The question addressed here is what pressure gives LaP (rock salt) an elastic constant C12 of 33.8 GPa, to within 0.4 GPa. Each step is a calculation with PBEsol, carried out in Quantum ESPRESSO 7.5. The available settings are limited to 0, 2, 4, 6 and 8 GPa.

Starting at 0 GPa, the value obtained is 26.4 GPa. An undershoot at the very first run, which used the outermost setting, leaves a single direction open. Moving one step in that direction, to 4 GPa, gives 30.3 GPa.

A straight line through the last two runs reaches the target at about 7.6 GPa. The nearest available setting is 8 GPa, which gives 34.6 GPa. The target falls between 4 GPa and 8 GPa. A run at 6 GPa, within that range, returns 32.5 GPa. The search closes with no setting found. 8 GPa gives the closest result, 34.6 GPa, and is one of the two neighbouring settings 6 GPa and 8 GPa whose results bracket 33.8 GPa. Joining those results with a straight line gives about 7.2 GPa for the target.